## Finding the pressure that gives ZnBeS2 (P-4m2) a chosen lattice parameter a

The aim here is to find the pressure at which the lattice parameter a of ZnBeS2 (P-4m2) comes to 3.549 Å, within 0.004 Å. Each step is a PBEsol calculation run in VASP. Calculations are available only at 0, 1.5, 3 and 6 GPa, so the answer has to be one of these settings.

We begin at 0 GPa and obtain 3.588 Å.

At present the result is too high. We know that pressure usually shortens the lattice parameters, and this points towards 1.5 GPa. That setting gives 3.568 Å.

Drawing a straight line through the last two results, we expect the target near 2.9 GPa. We therefore run at 3 GPa, the closest available setting, and obtain 3.549 Å.

This is within the tolerance, so the search ends here.